This search concerns Al2CO (P-6m2): which thickness of a film with (11-20) faces brings its electron affinity to 2.375 eV, within 0.030 eV? Each run is a calculation with HSE06@PBE in GPAW 26.7.0. The structures used were those relaxed previously with LDA, a separate method. Runs may be made at 3.4, 5.1, 6.9 and 8.6 Å. No other settings are possible.

Starting at 3.4 Å, the result is 2.952 eV. The first value, obtained at the extreme setting, exceeds the target. Only one side is left open, and the next run, with 6.9 Å, gives 2.518 eV. The direction was correct but the distance insufficient, so 8.6 Å is tried next. It yields 2.370 eV. This value meets the tolerance, and no further runs are needed.